For Si2Ge3SnN8 (Imm2), we look for the biaxial strain in the (001) plane that gives an effective electron mass of 0.232 mₑ within 0.002 mₑ, using PBE calculations in VASP. A relaxation with PBEsol precedes these calculations and fixes the structures. We restrict the calculations to the settings -2, -1, 0, +1 and +2 %, since the setup admits no others.

Starting at 0 %, we find 0.245 mₑ. The result exceeds the target. We test -2 % to learn which way the value moves and get 0.319 mₑ. Wrong direction. The next run goes to +1 %, on the opposite side, and returns 0.238 mₑ. We keep the direction and extend it to +2 %. The result is 0.229 mₑ. No setting meets the tolerance. The results for +1 % and +2 %, which are neighbours, bracket the target of 0.232 mₑ. We report +2 %, with 0.229 mₑ, as the closest, and linear interpolation places the target near +1.7 %.

Below we list the runs described so far, one row per run, in order of execution.

```
strain (%)  electron mass (mₑ)
0                        0.245
-2                       0.319
1                        0.238
2                        0.229
```